## Reaching a wanted band gap in ZnS (wurtzite) by adjusting the uniaxial strain along x

We now ask at which uniaxial strain along x the band gap of ZnS (wurtzite) reaches 1.95 eV, to within 0.01 eV, and we answer this with calculations using PBE in the unnamed code. We should keep in mind that runs are possible only at -0.94, 0, +1.4, +2.68 and +4.01 %.

Starting at 0 %, we obtain 2.07 eV. Since the result is too high and one point does not reveal the direction, we try +1.4 % next and obtain 2.00 eV.

By a linear estimate from the last two runs, the target should lie at about +2.40 %. The run at +2.68 %, the nearest setting available, gives 1.94 eV. Since this is within the tolerance of the target, the search ends at this point.